The aim is to identify, among 11 crystals that contain selenium, one with a minimum direct gap of 1.401 eV within 0.030 eV, and to this end the candidates are calculated one at a time with PW91 in SIESTA. Previous calculations supply the formation energy of all candidates considered here, which are listed in the following table.

```
candidate   structure  formation energy (eV/atom)
Cd7SeS6           R3m                      −0.672
Sr4GeTe4Se        R3m                      −1.536
Cd4HgSe5          R3m                      −0.572
Mg2HgSeS2        Imm2                      −1.064
MgZn4SeS4         R3m                      −0.930
Pb6Se5S          C2/m                      −0.639
Ga2CdSe4          I-4                      −0.658
Ga2HgSe4          I-4                      −0.615
ZnGa2Se4          I-4                      −0.683
Be2HgSeS2        Imm2                      −0.667
Pb6SeS5         P-6m2                      −0.608
```

Among crystals that contain selenium, a higher formation energy has mostly gone together with a smaller minimum direct gap in earlier results, which provides a guide for the search.

1. The first candidate is MgZn4SeS4, and its minimum direct gap is calculated to be 1.654 eV.
2. Because the value exceeds the target, ZnGa2Se4 is tried next, since its formation energy of −0.683 eV/atom is higher. It returns 1.389 eV.

This crystal thus meets the target of 1.401 eV, which concludes the search.